For SiGe5N8 (Pm), which biaxial strain in the (001) plane gives a volume per atom of 11.87 Å³ within 0.03 Å³? Calculations with PBEsol in the unnamed code decide. Only the settings -3.6, -2.4, -1.2 and 0 % are available for calculation.

The first run is at -2.4 % and gives 11.70 Å³. The value is too low. Given that stretching a crystal usually gives it more volume, the appropriate next setting is 0 %. The run with 0 % gives 12.05 Å³. The last two runs, joined by a straight line, put the target near -1.2 %. Run at -1.2 %, the closest available: 11.87 Å³. The result lies within the tolerance around the target 11.87 Å³. The search stops after three runs.